Question: which of 12 crystals of space group Pmmm has a Fermi velocity of 3.71 ×10⁵ m/s, within 0.09 ×10⁵ m/s? The Fermi velocity is calculated for one candidate at a time, with WC in SIESTA 5.4.2.

For each candidate the table gives the mean atomic mass, which is known beforehand.

| candidate | mean atomic mass (u) |
|---|---|
| MgTa2Au | 146 |
| Ta2CuAu | 156 |
| LiTa2Au | 141 |
| FeCo3 | 58 |
| FeNi3 | 58 |
| Ta2AgAu | 167 |
| HfNi2W | 120 |
| FeCoNiPd | 70 |
| HfRu2W | 141 |
| NiRhRu2 | 91 |
| MnFeCoNi | 57 |
| Ta2AuPd | 166 |

Guide for the choice: in earlier results for crystals of space group Pmmm, mean atomic mass and Fermi velocity mostly rise together.

First candidate: FeNi3, with a Fermi velocity of 2.74 ×10⁵ m/s.

The result lies below the target. The next candidate therefore has a higher mean atomic mass: NiRhRu2, at 91 u, which gives 3.22 ×10⁵ m/s.

On a linear estimate, the required mean atomic mass is about 125 u. The nearest remaining crystal, HfNi2W with 120 u, gives 3.62 ×10⁵ m/s.

This crystal fits the target, and the search ends after three runs.